## Search over pressure for a chosen volume per atom of VCo2MoSi2 (P-4m2)

For VCo2MoSi2 (P-4m2) I look for the pressure that brings the volume per atom to 13.442 Å³, give or take 0.020 Å³, using SevenNet-l3i5 in SevenNet 0.13.0. Runs are possible at 0, 1.5, 3, 4.5 and 6 GPa only, so I have to work with those points.

I start at 0 GPa, which gives 13.820 Å³. Pressure lowers the volume per atom. With the current value too high, that points me to 3 GPa, and the run there gives 13.618 Å³. From a straight line through the last two runs the target should lie at about 5.6 GPa. At 6 GPa, the closest I can use, I get 13.442 Å³. That is inside the tolerance, and I need no further runs.